A target minimum direct gap among crystals of three elements

Which of 12 crystals of three elements reaches a minimum direct gap of 1.778 eV, within 0.200 eV? We answer by computing candidates in turn with r2SCAN in VASP 6.6.1. The geometries come from an earlier relaxation with PBEsol. The table below lists the known mean atomic mass of each candidate.

| candidate | mean atomic mass (u) |
|---|---|
| Na2Li3F5 (I4/mmm) | 16.18 |
| KNbO3 (R-3) | 36.00 |
| Mg4Ta2Se9 (P-3c1) | 77.99 |
| VAlO4 (I4_1/a) | 23.65 |
| Zn2SO (P4/mmm) | 44.70 |
| ZnAl2S4 (spinel) | 35.37 |
| ZnIn2Se4 (Aem2) | 87.27 |
| Sc3Si6N11 (P4bm) | 22.87 |
| Cd2TeSe (P3m1) | 107.85 |
| Hf2GeO6 (C222) | 58.40 |
| BiFeO3 (R3c) | 62.56 |
| BaPbO3 (I4/mcm) | 78.51 |

The choice of candidates follows a trend in earlier results for crystals of three elements. There, a higher mean atomic mass mostly comes with a smaller minimum direct gap.

Hf2GeO6 is calculated first. The result is 4.991 eV. This exceeds the target. The next candidate has a higher mean atomic mass. We choose Cd2TeSe, with 107.85 u, which yields 0.707 eV. The last two results define a straight line. It meets the target at a mean atomic mass of roughly 95.49 u. We take ZnIn2Se4 (87.27 u), the nearest candidate left, and obtain 1.389 eV. By a linear estimate, the target corresponds to a mean atomic mass of about 75.53 u. Mg4Ta2Se9, at 77.99 u, is the nearest remaining choice. It yields 0.780 eV. Mg4Ta2Se9 departs from the expected trend. Its result lies further from the target. Other factors besides the mean atomic mass must matter. Since the value is below the target, we try BiFeO3, with a lower mean atomic mass of 62.56 u. This gives 1.873 eV. It matches 1.778 eV within the tolerance. The search ends after five runs.